## Screening of crystals of space group Cm that contain phosphorus for a given formation energy

We ask which of 15 crystals of space group Cm that contain phosphorus has a formation energy of -0.327 eV/atom, within 0.020 eV/atom. We compute the formation energy for one candidate at a time with PBEsol in Quantum ESPRESSO 7.5.

Known values of the volume per atom, from earlier calculations, are listed for each candidate in the table.

```
candidate	volume per atom (Å³)
AlBPN	11.8
Ga6As5P	22.2
Al4SbAsP2	23.0
Ga2In4Sb3P3	27.7
Ga2In4SbAs2P3	25.8
Al2GaSb2P	25.7
NbAsP	16.7
Al5GaP4N2	16.6
AlGaPN	15.0
Ga3Sb3As4P2	23.4
Al3Ga3PN5	12.3
In4SbAsP2	28.1
Ga6P5N	18.5
AlGaAsP	21.5
Al2Ga2PN3	13.0
```

The choice of candidates follows a trend in earlier results for crystals of space group Cm that contain phosphorus. There, a larger volume per atom mostly comes with a higher formation energy. We start with AlBPN, which gives -0.404 eV/atom. The result is too low. We therefore pick a crystal with a larger volume per atom: Al2Ga2PN3, at 13.0 Å³. It gives -0.692 eV/atom. Al2Ga2PN3 does not follow the trend. Its result moves away from the target, so the volume per atom is not the sole guide. The search goes on. Since the value is below the target, we try Ga6As5P, with a larger volume per atom of 22.2 Å³. This gives -0.326 eV/atom. This lies within the tolerance, so this crystal is the one looked for.